We have been working through 12 films with (110) faces to find one with an ionisation energy of 5.65 eV, within 0.06 eV, by calculating the ionisation energy of each candidate in turn with revPBE in GPAW. The structures used here were relaxed beforehand with PBE. Previous calculations provide the band gap for all candidates, which are summarised in the table that follows.

| candidate | crystal structure | film | band gap (eV) |
|---|---|---|---|
| CdSe(110) | zinc blende | 8.8 Å | 1.42 |
| PbTe(110) | rock salt | 11.6 Å | 0.39 |
| SiO2(110) | C222_1 | 4.4 Å | 5.89 |
| GaCuS2(110) | I-42d | 3.8 Å | 2.17 |
| SiGeSn2(110) | C2/m | 6.1 Å, H-capped | 1.69 |
| Ga2SbP(110) | – | 9 Å, P at the surface | 0.42 |
| GaSb(110) | zinc blende | 13.2 Å | 0.51 |
| CuInS2(110) | I-42d | 7.9 Å | 0.70 |
| AlCuTe2(110) | I-42d | 4.3 Å | 1.95 |
| TiPtSi(110) | half-Heusler | 10.4 Å | 0.16 |
| GaP(110) | zinc blende | 7.8 Å | 1.37 |
| InAgS2(110) | I-42d | 8.4 Å | 1.24 |

Earlier results for films with (110) faces show that those with a larger band gap mostly also have a higher ionisation energy, and this was used to guide the choice of candidates.

A first calculation, for TiPtSi(110), yielded an ionisation energy of 4.06 eV.

This is too low, so we turned next to a crystal with a larger band gap, namely GaCuS2(110), whose band gap is 2.17 eV. It gave 5.66 eV.

This is the crystal that was sought, so the search ended here after two runs.